We want the biaxial strain in the (0001) plane at which Si4SnC5 (P3m1) has a minimum direct gap of 2.50 eV. A deviation of up to 0.01 eV is acceptable. The calculations use GFN1-xTB in tblite 0.8.0. Only the settings -3.6, -2.4, -1.2 and 0 % are open to us.

At 0 %, the first run yields 2.73 eV. The first run used an extreme setting. Its value is too high. Only settings on one side remain. The next run uses -1.2 %. It gives 2.68 eV.

The last step helped but fell short. Going on to -2.4 % gives 2.61 eV. Draw a straight line through the last two results. It meets the target near -4.3 %. We run the nearest setting, -3.6 %, and get 2.50 eV. That result is close enough to the target of 2.50 eV. The search stops here.